**Selecting from crystals of four elements by band gap**

For 9 crystals of four elements, RPBE calculations in GPAW determine the band gap one crystal at a time until one matches 2.056 eV within 0.080 eV. We take the crystal structures from relaxations carried out with PBEsol.

Each candidate comes with a known mean atomic mass, listed below.

```
candidate   structure  mean atomic mass (u)
Na3PSe2S2        Fmm2                  40.3
BaCaTi2O6        P4mm                  36.9
Al2GaB2N5          Cm                  21.5
In8SbAs4P3        R3m                  89.6
Zr2SnPbO6      P4/mmm                  60.4
SrMnSbF        P4/nmm                  70.8
Co2NiSn2S2       C2/m                  68.3
ZnBeTeSe          R3m                  70.2
Sr2TiVTe6       P-3m1                 104.0
```

Among crystals of four elements, a higher mean atomic mass mostly goes with a smaller band gap, according to earlier results. The search uses this to pick candidates.

ZnBeTeSe comes first and gives a band gap of 1.657 eV.

Since the value is too low, we move to a lower mean atomic mass and calculate Zr2SnPbO6 (60.4 u), which yields 2.100 eV.

The result falls within the tolerance of the target, so this crystal is the one sought, found after two runs.